In-plane stress of Zr2HfNb2O10 (R-3m) as a function of biaxial strain in the (0001) plane

For Zr2HfNb2O10 (R-3m), which biaxial strain in the (0001) plane gives an in-plane stress of 1.963 GPa? Within 0.500 GPa is close enough. Calculations with PBE in VASP 6.6.1 will tell. Calculations can be run at -2, -1, +1 and +2 %, and at no other setting.

A first calculation at -1 % gives -2.518 GPa.

The result so far is too low. Physics gives a guide here: more stretching needs more tensile stress. Following it, we choose +1 % and obtain 2.291 GPa. That lies within the tolerance. The search is complete after two runs.